We look for a crystal among 9 crystals that contain strontium whose effective electron mass is 0.27 mₑ, to within 0.02 mₑ. Each candidate is calculated in turn with PBE+D3(BJ), using VASP.

The table below gives the minimum direct gap of the candidates, as obtained in earlier calculations.

| candidate | structure | minimum direct gap (eV) |
|---|---|---|
| SrI2 | fluorite | 3.1 |
| Rb4SrSe2F2 | P4/mmm | 1.2 |
| K4SrSe2F2 | P4/mmm | 1.3 |
| SrPbF4 | P4/nmm | 4.2 |
| Sr2I3Br | P3m1 | 4.0 |
| SrHgPBr | Pmm2 | 0.9 |
| Sr3Ga2Cl2O5 | I4/mmm | 2.5 |
| SrO | P4/nmm | 3.2 |
| SrZrI2O2 | P4mm | 2.1 |

For crystals that contain strontium, previous results indicate that the effective electron mass is mostly larger where the minimum direct gap is larger. This trend is used to choose candidates. Starting with Sr2I3Br, we obtain an effective electron mass of 0.73 mₑ. To bring the value down, we go to a smaller minimum direct gap. The candidate SrHgPBr, at 0.9 eV, gives 0.28 mₑ. Since this is within the tolerance of the target, no further crystals need to be examined.